### Finding a crystal with the wanted band gap among sheets that contain carbon

This page follows a search among 10 sheets that contain carbon for a band gap of 0.47 eV, within 0.06 eV. Each candidate gets its own LDA calculation in CP2K 2026.2.

The table below lists the mean nearest-neighbour distance of each candidate from earlier calculations.

| candidate | form | mean nearest-neighbour distance (Å) |
|---|---|---|
| Si3C5 | 2 layers | 1.5737 |
| AlBCO | single layer | 1.6888 |
| SiC | single layer | 1.7652 |
| B4SeC2S | single layer | 1.7014 |
| GaBCO | single layer | 1.7440 |
| GePbTeC | 2 layers | 2.2412 |
| Si2SnC3 | single layer | 1.8057 |
| GeC | 5 layers | 1.8305 |
| Ti2Te2C | 3 layers | 2.3460 |
| B2CS | single layer | 1.6871 |

For sheets that contain carbon, earlier results link a larger mean nearest-neighbour distance to a smaller band gap in most cases, and we pick candidates accordingly. For Ti2Te2C, the first candidate, we get 0.00 eV. The value falls short, and GePbTeC (mean nearest-neighbour distance 2.2412 Å, which is smaller) comes next, giving 0.00 eV. This is too low, so we move to a crystal with a smaller mean nearest-neighbour distance: GeC, with 1.8305 Å. It gives 0.45 eV. This crystal matches the target of 0.47 eV, and the search ends.